The Debye temperature of crystals with the cubic perovskite structure that contain oxygen: a search for a target value

Among 11 crystals with the cubic perovskite structure that contain oxygen, we look for a Debye temperature of 634 K. Anything within 10 K will do. The Debye temperature comes from LDA calculations in GPAW, done for one candidate after another.

Each candidate's mean atomic mass is known in advance. The table gives it:

| candidate | mean atomic mass (u) |
|---|---|
| BaSnO3 | 60.8 |
| BaTiO3 | 46.6 |
| CsSbO3 | 60.5 |
| CaGeO3 | 32.1 |
| SrTiO3 | 36.7 |
| PbTiO3 | 60.6 |
| BaGeO3 | 51.6 |
| HfSnO3 | 69.0 |
| SrHfO3 | 62.8 |
| BaPbO3 | 78.5 |
| CaTiO3 | 27.2 |

Among crystals with the cubic perovskite structure that contain oxygen, a higher mean atomic mass mostly goes with a lower Debye temperature. This guides our choice.

The first candidate is BaPbO3. Its Debye temperature comes out at 391 K. To bring the value up, the next candidate has a lower mean atomic mass: BaGeO3 (51.6 u). The result is 613 K. Draw a straight line through the last two results. It puts the target at a mean atomic mass of about 49.1 u. Of the candidates left, BaTiO3 comes nearest, at 46.6 u. It gives 637 K. This crystal is the one we were looking for.